Screening crystals that contain gold for a target density

Using GPAW with PBEsol, 11 crystals that contain gold are screened one at a time for a density of 5.352 g/cm³, within 0.500 g/cm³. Already available for all candidates is the mean atomic mass, shown below.

\begin{tabular}{lrr}
\hline
candidate & structure & mean atomic mass (u) \\
\hline
AuPt & WC type & 196.0 \\
AgAuSb & P4/nmm & 142.2 \\
FeCoAuPd & Pmmm & 104.5 \\
Au3Pt & Cu3Au type & 196.5 \\
Al6AuSn & P4/nmm & 59.7 \\
AuPd3Sn2 & P-3m1 & 125.6 \\
Al2GaAu3Te6 & Cm & 123.3 \\
MgAuSn & half-Heusler & 113.3 \\
AgAu2N & P4/mmm & 129.0 \\
Au8S & F-43m & 178.6 \\
Zr2Hf2CuAu & C2/m & 133.3 \\
\hline
\end{tabular}

As earlier results for crystals that contain gold show, a higher mean atomic mass usually means a higher density. Candidates are chosen with this in mind.

1. Starting with Au3Pt gives a density of 19.535 g/cm³.
2. Too high. Moving to a lower mean atomic mass, the next candidate is FeCoAuPd (104.5 u), which gives 12.707 g/cm³.
3. With the result too high, the search moves to Al6AuSn, whose mean atomic mass is 59.7 u, a lower value. It yields 5.630 g/cm³.

Al6AuSn meets the target with 5.630 g/cm³, after three runs.